**Looking through crystals of three elements for a target value of maximum zone-centre phonon frequency without LO shift**

Question: which of 14 crystals of three elements has a maximum zone-centre phonon frequency without LO shift of 163.3 cm⁻¹, within 20.0 cm⁻¹? The maximum zone-centre phonon frequency without LO shift is calculated for one candidate at a time, with PET-OMat-S in UPET.

The table below gives the mean nearest-neighbour distance of the candidates as found in earlier calculations.

| candidate | mean nearest-neighbour distance (Å) |
|---|---|
| In2NiAg (Heusler) | 2.86 |
| CoNiRu2 (P4/mmm) | 2.53 |
| Al4CuRh (Cmmm) | 2.53 |
| GaFe2Co3 (P4/mmm) | 2.46 |
| Co7PdSi4 (Pmm2) | 2.33 |
| Ti2Nb3N5 (I4/mmm) | 2.15 |
| Li2CdPd (Heusler) | 2.72 |
| Si3SnO8 (Cmmm) | 1.82 |
| Li6CS (P-6m2) | 2.16 |
| CsYAg8 (C2/m) | 2.91 |
| AgPd3Sn (R3m) | 2.77 |
| CdHg5Te6 (C2) | 2.74 |
| CdNiBi8 (C222) | 2.88 |
| Al2TeS (R-3m) | 2.72 |

Guide for the choice: in earlier results for crystals of three elements, a larger mean nearest-neighbour distance mostly comes with a lower maximum zone-centre phonon frequency without LO shift.

Starting with CoNiRu2, the maximum zone-centre phonon frequency without LO shift comes out at 231.3 cm⁻¹.

To bring the value down, Li2CdPd is chosen (mean nearest-neighbour distance 2.72 Å, larger). Result: 384.4 cm⁻¹.

The result for Li2CdPd moved away from the target, against the rule of thumb. So the mean nearest-neighbour distance is not all that counts. Since the value is too high, a crystal with a larger mean nearest-neighbour distance is chosen next. This is CsYAg8, with 2.91 Å, and it gives 154.3 cm⁻¹.

It meets the target of 163.3 cm⁻¹. This is the crystal sought.